The aim is a crystal with an effective electron mass of 0.258 mₑ, within 0.009 mₑ, chosen from 9 crystals that contain sulfur. Candidates are calculated one by one with MGGAC in VASP. The crystal structures had been relaxed beforehand with a different method, r2SCAN.

Earlier calculations give me the minimum direct gap for each candidate, as follows.

```
candidate   structure  minimum direct gap (eV)
ZnAlAsS           R3m                     2.49
ZnAg2SiS4      Pmn2_1                     2.34
Al2Au2SeS3         C2                     2.98
YCuS2           P-4m2                     2.12
Zn3Te2S          P3m1                     1.43
Na2Al2SeS3         C2                     4.88
Cd5Se4S           R3m                     1.76
CuInS2          P-4m2                     0.62
Al2Ag2SeS3         C2                     2.84
```

Within crystals that contain sulfur, earlier results point to a trend: the minimum direct gap and the effective electron mass mostly increase together. I choose the next candidate with this in mind. I start with Zn3Te2S, whose effective electron mass comes out at 0.223 mₑ. Too low, then. I move to Cd5Se4S, whose minimum direct gap is larger at 1.76 eV, and get 0.159 mₑ. The rule of thumb does not hold for Cd5Se4S, whose result moved away from the target. Evidently the minimum direct gap is not everything. The search goes on. Since the value lies below the target, I choose a crystal with a larger minimum direct gap. This is Al2Ag2SeS3 (2.84 eV), which gives 0.262 mₑ. That meets the target 0.258 mₑ within the tolerance, so the search ends with this crystal.